Which pressure gives Sc (hcp) the linear thermal expansion coefficient at 300 K we want

The question here is at which pressure the linear thermal expansion coefficient at 300 K of Sc (hcp) reaches 5.40 ×10⁻⁶/K, within 0.20 ×10⁻⁶/K. We answer it with PBEsol calculations in VASP. The available settings are 0, 2, 4 and 6 GPa, and no others can be run.

We start at 4 GPa and get 6.35 ×10⁻⁶/K. That is too high, and from one run we cannot tell which way to go, so the second run is at 2 GPa. It gives 7.50 ×10⁻⁶/K. A linear estimate from the last two runs gives about 5.7 GPa. The nearest setting we can use is 6 GPa, and it gives 5.43 ×10⁻⁶/K. This is close enough to the target of 5.40 ×10⁻⁶/K, which ends the search after three runs.